### Finding the strain along [001] under uniaxial stress that gives YC2 (I4/mmm) the wanted minimum optical phonon frequency

Using the unnamed code with PBEsol, we search for the strain along [001] under uniaxial stress at which the minimum optical phonon frequency of YC2 (I4/mmm) comes to 325.6 cm⁻¹ within 0.7 cm⁻¹. Runs are only possible at the following settings: -3, -2, -1 and 0 %.

The first run, at −1 %, gives 335.7 cm⁻¹.
This is too high, and a single run does not show which way to go, so a second run follows at −3 %. It gives 326.0 cm⁻¹.
At −3 % the result of 326.0 cm⁻¹ is close enough to 325.6 cm⁻¹, so we stop here after two runs.